## Screening crystals that contain scandium for a given longitudinal speed of sound

Among 10 crystals that contain scandium, I searched for one whose longitudinal speed of sound equals 6.150 km/s to within 0.080 km/s, using PBEsol calculations in VASP, one candidate at a time.

The mean atomic mass of each candidate is already known and is listed in the following table.

\begin{tabular}{lr}
\hline
candidate & mean atomic mass (u) \\
\hline
ScAl2InN4 (P-42m) & 33.72 \\
Sc3SnC (Pm-3m) & 53.12 \\
YScInN3 (P3m1) & 48.45 \\
ScTi2N (P6\_3/mmc) & 38.67 \\
Sc2AlIn3N6 (C2/m) & 45.45 \\
LiScO2 (Pnma) & 20.97 \\
Sc4CN3 (Pm-3m) & 29.23 \\
Y2Sc4InN7 (I4mm) & 40.75 \\
ScAl2InSe6 (R3) & 68.76 \\
Sc2C3N6 (C2/m) & 19.09 \\
\hline
\end{tabular}

In earlier results for crystals that contain scandium, the ones whose mean atomic mass is higher mostly have a longitudinal speed of sound that is lower. This trend, which I apply only within crystals that contain scandium, guided the choice. Starting with Y2Sc4InN7, I obtain 8.059 km/s. Since the result exceeds the target, the next candidate has a higher mean atomic mass. I took ScAl2InSe6 (68.76 u) and obtained 4.718 km/s. A linear estimate from the last two points gives a mean atomic mass of about 56.75 u, so I chose Sc3SnC, whose mean atomic mass of 53.12 u is the nearest among the remaining candidates. This gives 6.798 km/s. The closest value I obtained was 6.798 km/s, for Sc3SnC. Taken together with the rule used to guide the search, the results so far place the mean atomic mass of the wanted crystal between 53.12 u and 68.76 u. Because none of the remaining untried candidates lies in that window, the search ends here without a match.